# Screening crystals that contain hydrogen by volume per atom

Among 13 crystals that contain hydrogen I want to find one with a volume per atom of 21.3 Å³, within 0.4 Å³. The volume per atom is computed with WC in SIESTA for one candidate after another.

I already know the mean atomic mass of all candidates. Here it is:

```
candidate,mean atomic mass (u)
SrH2 (Pnma),29.9
YHO2 (Pmn2_1),30.5
TaNbH2O6 (R-3),37.2
CaGeH6 (R-3),14.8
CaHI (P6_3/mmc),56.0
SrHCl (P4/nmm),41.4
CaHCl (P6_3/mmc),25.5
Na2ZnHgH6 (Fm-3m),31.8
Sr2H2BrCl (P4mm),48.8
FeHS2 (Pnnm),30.2
MgH2 (Pnma),8.8
NaH (rock salt),12.0
CaHBr (P6_3/mmc),40.3
```

Earlier results tell me that, for crystals that contain hydrogen, the volume per atom mostly follows the mean atomic mass. This guides which candidate I try next. I start with CaGeH6, whose volume per atom comes out at 9.5 Å³. The result is too low. The next candidate should have a higher mean atomic mass, so I take CaHI, with 56.0 u, and obtain 21.5 Å³. That meets the target 21.3 Å³ within the tolerance, so the search ends with this crystal.